At which thickness of a film with (11-20) faces does the electron affinity of Mg4TeSe3 (R3m) come to 3.348 eV, within 0.010 eV? This is answered with calculations in the unnamed plane-wave code, using PBE. The available settings are limited to 4.3, 6.5, 8.7 and 10.8 Å.

We begin with a run at 4.3 Å. This gives 3.240 eV. The first run was made at a setting at one end of the range, and its value was too low, so only settings on one side remain. The next run therefore uses 6.5 Å, which gives 3.346 eV. This is within the tolerance of the target. The search stops here.